At which biaxial strain in the (001) plane does the strain normal to the plane of Ca2GeO4 (I4/mmm) reach 0.5 %, within 0.1 %? We answer this with calculations using r2SCAN in VASP 6.6.1. Only a fixed set of settings is available. These are -1.5, -0.75, +0.75 and +1.5 %.

We start at +1.5 %. The result is -1.0 %.
So far the result is too low. Since a crystal that is stretched in a plane usually gets thinner across it, we move to +0.75 %. The result is -0.5 %.
Draw a straight line through the last two results. It meets the target near -0.75 %. The closest setting we can use is -0.75 %, which gives 0.5 %.
The value lies within the tolerance. We stop after three runs.